The question is at which share of N replaced by P the Debye temperature of Y3InN4 (Pm-3m) reaches 396 K, within 4 K. I answer it with SevenNet-0 calculations in SevenNet 0.13.0. My runs are limited to 25, 50, 75 and 100 %.

Starting point: 25 %, with a result of 442 K.

The first run was at the end of the setting range, and its value was too high. With only one direction left, I moved to 50 %, which gave 397 K. That meets the target within tolerance. I ended the search after two runs.